We want to find the strain along [010] under uniaxial stress that brings the volume per atom of Mo4Te5Se3 (Pm) to 24.890 Å³, within 0.005 Å³. The volume per atom is calculated with rVV10, using the unnamed code. Calculations can be run only at the following settings: 0, +1, +2 and +3 %.

The search begins at 0 %. The result is 24.793 Å³. So far the result is too low. It is known that stretching a crystal usually gives it more volume, and this points to +2 % as the next setting. That run gives 24.864 Å³.

A linear estimate from the last two runs puts the target at about +2.7 %. We run the nearest available setting, +3 %, and get 24.887 Å³. This meets the tolerance, and no further runs are needed.